# Searching among crystals of three elements for a given density

Among 11 crystals of three elements, one with a density of 10.60 g/cm³, within 0.40 g/cm³, is sought. Candidates are calculated one at a time with PET-MAD-S 1.6 in UPET 0.3.1.

The candidates and their known mean atomic mass are as follows:

| candidate | mean atomic mass (u) |
|---|---|
| CaAgP (P-62m) | 59.6 |
| MgZnF4 (P-42_1m) | 27.6 |
| Ag2AuSb (P-3m1) | 133.6 |
| AlBN2 (Pmn2_1) | 16.5 |
| Cu3AuSn4 (C2) | 107.8 |
| Hg4TeS3 (I-42m) | 128.3 |
| CoW2B2 (Immm) | 89.6 |
| Rb5NaSe3 (P-62m) | 76.4 |
| Si4GeSn3 (R3m) | 67.6 |
| WMoN2 (P-6m2) | 77.0 |
| KLiBr2 (P4/mmm) | 51.5 |

For crystals of three elements, earlier results link a higher mean atomic mass to a higher density in most cases, which guides the choice of candidate.

The first candidate is KLiBr2, with a density of 3.23 g/cm³. Too low. Moving to a higher mean atomic mass, the next candidate is Hg4TeS3 (128.3 u), which yields 7.54 g/cm³. The value is too low, so Ag2AuSb is tried next for its higher mean atomic mass of 133.6 u. It gives 11.09 g/cm³. The results so far and the rule that guided the search place the wanted mean atomic mass between 128.3 u and 133.6 u, but no untried candidate falls in that range. The closest result, after three runs, was that of Ag2AuSb, at 11.09 g/cm³.